I search for the strain along [111] under uniaxial stress that gives NiSi2 (fluorite) a density of 4.938 g/cm³ (tolerance 0.004 g/cm³), calculating with LDA in SIESTA. The settings available to me are -2, -1, 0, +1 and +2 %, and no others.

I start at 0 %, which gives 4.960 g/cm³.
The last result is too high, and stretching a crystal usually lowers its density. I therefore chose +2 % as the next setting. Result: 4.917 g/cm³.
From a straight line through the last two runs the target should lie at about +1.0 %. At +1 %, the closest I can use, I get 4.939 g/cm³.
This is close enough to 4.938 g/cm³, and the search ends.